### Searching crystals that contain arsenic for a chosen minimum direct gap

There are 12 crystals that contain arsenic to choose from. We want one whose minimum direct gap is 0.621 eV, to within 0.100 eV. The minimum direct gap is calculated for each candidate in turn, with GPAW 26.7.0 at the HSE06@PBE level. The geometries come from an earlier relaxation with rev-vdW-DF2.

The mean atomic mass is already known for every candidate. It is listed below.

| candidate | structure | mean atomic mass (u) |
|---|---|---|
| Sn4AsClF4 | Cm | 66 |
| GaB3As2N2 | Pmm2 | 35 |
| As4Te3S3 | Cm | 78 |
| As3H5O10 | P-1 | 22 |
| GaB3AsN3 | Cm | 27 |
| BAs | zinc blende | 43 |
| Al2B2AsN3 | P-6m2 | 24 |
| AlB3As2N2 | Pmm2 | 30 |
| Ge2BiAsTe5 | P3m1 | 119 |
| PbAs2Se5C | P3m1 | 85 |
| BAs | P3m1 | 43 |
| Pb2AsI | Amm2 | 154 |

Earlier results for crystals that contain arsenic show a trend. Those with a higher mean atomic mass mostly have a smaller minimum direct gap. We use this to guide the choice. We start with As3H5O10. The result is 5.106 eV. The result is above the target. The next candidate should have a higher mean atomic mass. We take Pb2AsI, whose mean atomic mass is 154 u, and get 0.714 eV. This crystal meets the target of 0.621 eV within the tolerance. We stop here, after two runs.